## Finding the strain along [001] under uniaxial stress for a target transverse strain in Ga2In2SbAs2P (Pmm2)

The task is to find the strain along [001] under uniaxial stress that gives Ga2In2SbAs2P (Pmm2) a transverse strain of −0.6 %. The result may differ from the target by 0.1 %. Each run uses PBEsol+D3(BJ) in GPAW. Runs can be carried out at -1.6, -0.8, +0.8 and +1.6 % and at no other settings.

A first calculation at −1.6 % yields 0.6 %. The current value is too high. From physics, a crystal that is stretched in one direction usually shrinks across it. The search therefore moves to +0.8 %. This run gives −0.3 %. The last two runs define a straight line. That line meets the target at about +1.60 %. The next run is at the nearest available setting, +1.6 %, and gives −0.6 %. The result falls inside the tolerance. The search is complete.